Among 13 crystals of space group I4mm, we seek one whose maximum zone-centre phonon frequency without LO shift equals 278.07 cm⁻¹ within 20.00 cm⁻¹. The maximum zone-centre phonon frequency without LO shift is computed with SevenNet-l3i5 in SevenNet, for a single candidate per run. For every candidate, the mean atomic mass is known beforehand. It is given in the following table.

```
candidate       mean atomic mass (u)
Sc3AlInN5                         35
CaLaAlO4                          39
Fe4Ni3                            57
TiNbMo                            79
KScIrO4                           49
KYIrO4                            55
NiWGe                            105
InBiSO2                           78
BaNb2Al2Pb3O12                    60
TaNb2CN2                          68
CuAg2Mo2                          94
WSnO5                             55
CaCuPbO4                          54
```

To guide the choice, we rely on a trend seen in earlier results for crystals of space group I4mm: where the mean atomic mass is higher, the maximum zone-centre phonon frequency without LO shift is mostly lower. For TaNb2CN2, the first candidate, the maximum zone-centre phonon frequency without LO shift is 570.40 cm⁻¹. The value exceeds the target. A candidate with a higher mean atomic mass is CuAg2Mo2 (94 u), and its result is 266.92 cm⁻¹. The search ends with CuAg2Mo2, whose value of 266.92 cm⁻¹ meets the target of 278.07 cm⁻¹, after two runs.